This entry looks for the share of Ti replaced by Ta at which TiSi (Pnma) has a lattice parameter b of 3.6543 Å, within 0.0004 Å. The runs use CHGNet 0.3.0 in the chgnet package. The settings that can be computed are 0, 6.25, 12.5 and 25 %.

The first run, at 6.25 %, gives 3.6459 Å.

The value lies below the target. A second point is needed. At 12.5 %, the result is 3.6543 Å.

This is within the tolerance of the target. The search ends.